We look for the biaxial strain in the (111) plane that brings the mean nearest-neighbour distance of SiC (zinc blende) to 1.8675 Å (tolerance 0.0020 Å), calculating with PBE in Quantum ESPRESSO. Settings available for runs: -2, -1, 0, +1 and +2 %. Intermediate values are not covered.

The search begins at 0 %, with a result of 1.8957 Å. The current result is too high, and stretching a crystal usually moves its atoms apart. The search therefore moves to -2 % and obtains 1.8673 Å. This meets the target of 1.8675 Å within tolerance, and the search ends after two runs in total. Between the runs, exactly 1.8675 Å corresponds to about -1.99 %.